Which share of Si replaced by Ge gives TiSi (Cmmm) the lattice parameter b we want

Goal: find the share of Si replaced by Ge at which the lattice parameter b of TiSi (Cmmm) is 4.229 Å, give or take 0.005 Å. The calculations are done with PBEsol in VASP. Only a fixed set of settings is available for runs, namely 0, 6.25, 12.5 and 25 %.

At 12.5 %, the first calculation gives 4.165 Å. That is too low, and from one run we cannot tell which way to go, so the second run is at 0 %. It gives 4.127 Å.

Moving the other way, the run at 25 % gives 4.229 Å. This is close enough to the target of 4.229 Å, which ends the search after three runs.